The question is at which strain along [11-20] under uniaxial stress the band gap of ZnS (wurtzite) reaches 2.042 eV, within 0.005 eV. Calculations with PBEsol in VASP 6.6.1 provide the answer. Calculations are available only at -3, -2, -1 and 0 %, so the search is confined to these settings.

The first calculation, at −2 %, gives 2.087 eV.

The value is too high, but the direction of the required change is not yet known. A calculation at 0 % gives 2.153 eV.

A straight line through the last two results reaches the target at about −3.4 %. The nearest available setting is −3 %, which gives 2.045 eV.

That result falls within the tolerance, which brought the search to an end.